At which thickness of a film with (101) faces does the density of states near the Fermi level of IrO2 (rutile) reach 0.612 states/eV per atom, within 0.009 states/eV per atom? This is determined by calculations with LDA in VASP. The structures used here were obtained beforehand by relaxation with r2SCAN. No settings other than 5.2, 7.7, 10.3 and 12.9 Å were considered in the calculations.

The first run, at 12.9 Å, gives 0.555 states/eV per atom.

The extreme setting used first gave too low a value. Consequently, only the settings on one side were left to be tried, and the run with 10.3 Å followed, yielding 0.567 states/eV per atom.

The last step went the right way but not far enough, so 5.2 Å, further on, is taken next. It gives 0.727 states/eV per atom.

With the target between the values at 5.2 Å and 10.3 Å, 7.7 Å is chosen next, giving 0.607 states/eV per atom.

The deviation from the target is within the tolerance. The search was therefore closed.